Runs with PBEsol in VASP are used to locate the share of In replaced by Al at which the density of GaIn4As5 (Cm) equals 4.645 g/cm³, within 0.080 g/cm³. Settings that can be run are limited to 0, 37.5, 50, 75 and 100 %.

First run at 100 %: 4.009 g/cm³. The starting setting was the end of the available range, and its value was too low. The search can move in one direction only. Next: 50 %, giving 4.866 g/cm³. From a linear estimate through the last two points, the target lies at about 63 %. The nearest setting available is 75 %, which gives 4.459 g/cm³. 50 % and 75 % are adjacent settings. The target 4.645 g/cm³ lies between their results, but neither is within tolerance. Closest: 75 %, with 4.459 g/cm³. Linear interpolation between the two reaches the target at about 64 %.